For Li3AgBrCl3 (I4mm), the thickness of a film with (100) faces giving an ionisation energy of 7.03 eV within 0.03 eV is searched for, using HSE06@PBE as implemented in GPAW. Prior to these calculations, the structures were relaxed with PBE. The settings considered here are restricted to 5.2, 7.8, 10.3 and 12.9 Å.

An initial run is made at 7.8 Å and results in 7.09 eV.

Since the value is too high and the direction of change is not yet known, a second calculation is carried out at 10.3 Å, yielding 7.02 eV. The target is thus reached within the tolerance, and the search was completed after two runs.